We look for the biaxial strain in the (0001) plane at which ZnGaPS (R3m) has a maximum zone-centre phonon frequency without LO shift of 376.06 cm⁻¹. A deviation of up to 0.60 cm⁻¹ is accepted. Each run is a PBEsol calculation with VASP. Only the settings -1.5, -1, -0.5 and 0 % are available for runs.

The search begins at 0 %, with a result of 371.92 cm⁻¹.

Run one sat at the edge of the available settings. The value it gave was too low. So the search can only move one way from here. Next up is -0.5 %, which gives 375.79 cm⁻¹. That is close enough to 376.06 cm⁻¹. We stop after two runs.